## Tuning the biaxial strain in the (001) plane to reach a chosen volume per atom for Ti8CN3 (C222)

The exercise asked at which biaxial strain in the (001) plane the volume per atom of Ti8CN3 (C222) reached 13.083 Å³, within 0.040 Å³. Calculations with r2SCAN in VASP were used to answer it. Calculations were limited to the settings 0, +1.2, +2.4 and +3.6 %.

The first run, at 0 %, gave 12.810 Å³. The result so far was too low. Since stretching a crystal usually gives it more volume, the next run used +2.4 %, which gave 13.202 Å³. Drawing a straight line through the last two results, we estimated the target at about +1.7 %. We ran at +1.2 %, the nearest available setting, and obtained 13.004 Å³. We found that the target of 13.083 Å³ fell between the results for +1.2 % and +2.4 %, which were adjacent settings. Neither was within the tolerance. The best available setting was therefore +1.2 %, with 13.004 Å³, and a straight line between the two results suggested about +1.7 %.